Finding the pressure at which TiVMnFe (P4mm) reaches a target Fermi velocity

At which pressure does the Fermi velocity of TiVMnFe (P4mm) come to 3.517 ×10⁵ m/s, within 0.008 ×10⁵ m/s? This was determined from PBEsol calculations in VASP. Only the settings 0, 2.5, 5 and 10 GPa are accessible in the present set of runs.

We started at 10 GPa, which gives 3.678 ×10⁵ m/s. 2.5 GPa was tried next, because the first run, made at the end of the range of settings, gave a value that was too high and left candidates on one side only. It gave 3.563 ×10⁵ m/s. From a straight line through the two most recent points, the target lies at roughly -0.5 GPa. At 0 GPa, the closest setting available, we obtain 3.518 ×10⁵ m/s. No further settings were tried, as this value falls within the tolerance. The search thus required three runs.

Below, each run discussed in this section is listed in the sequence in which it was made.

| pressure (GPa) | mean Fermi velocity (×10⁵ m/s) |
|---|---|
| 10 | 3.678 |
| 2.5 | 3.563 |
| 0 | 3.518 |